The task is to pick out, from 9 crystals that contain mercury, one with a formation energy of -0.92 eV/atom within 0.03 eV/atom. The candidates are calculated singly with MACE-MPA-0+D3(BJ) in MACE.

From previous calculations we know the volume per atom for every candidate. Here they are:

```
candidate             volume per atom (Å³)
Ag2HgSiTe4 (I-42m)                   31.11
Hg5Te3Se2 (Cm)                       33.06
TiHgCl2O2 (Pmm2)                     18.77
Zn3Cd2HgTe6 (P3m1)                   31.81
MgZnHgTe3 (Cm)                       32.28
Cd4Hg4TeSe4S3 (Imm2)                 28.63
Zn3Cd2HgSe6 (P3m1)                   25.85
ZnHgO2 (P3m1)                        14.70
Zn3Cd2HgS6 (P3m1)                    22.38
```

Among crystals that contain mercury, a larger volume per atom has mostly gone with a higher formation energy in earlier results, so that is our guide here.

We began with MgZnHgTe3, whose formation energy comes out at -0.41 eV/atom. That is too high, so we moved to a crystal with a smaller volume per atom: Zn3Cd2HgSe6, at 25.85 Å³. It gives -0.54 eV/atom. Too high. Going to a smaller volume per atom, we tried Zn3Cd2HgS6 (22.38 Å³) and got -0.66 eV/atom. Going by a linear estimate from the last two results, the target lies at a volume per atom of about 14.86 Å³. The best match left is ZnHgO2 at 14.70 Å³, giving -0.91 eV/atom. That matches the target of -0.92 eV/atom, so this crystal is our answer and the search is done.